Search for a target electronic permittivity among crystals that contain niobium

Which of 8 crystals that contain niobium has an electronic permittivity of 6.9, to within 0.1? The electronic permittivity is obtained candidate by candidate from AM05 calculations in VASP 6.6.1. A relaxation with r2SCAN preceded these calculations and supplied the crystal structures. Earlier calculations give the band gap of each candidate, as listed in the following table.

```
candidate  structure  band gap (eV)
KLiNb2O6         R3m            2.5
LiNbO2      P6_3/mmc            1.6
TaNbBi2O8         P2            2.3
NbBiO4          P2/c            2.2
CsKNb2O6         R3m            2.8
TaNbGa2O8         P2            3.2
RbKNb2O6         R3m            2.5
Sc2TaNbO8         P2            3.6
```

Among crystals that contain niobium, a larger band gap has in earlier results mostly gone together with a lower electronic permittivity, and the selection follows this relation. The initial calculation, for LiNbO2, yields 8.5. As the result exceeds the target, the next candidate has a larger band gap. This is KLiNb2O6, at 2.5 eV, which gives 5.2. Joining the two latest results by a straight line gives a band gap of roughly 2.0 eV for the target. Among those left, NbBiO4 (2.2 eV) is nearest, and its result is 6.9. This crystal is therefore the one sought, and the search ends.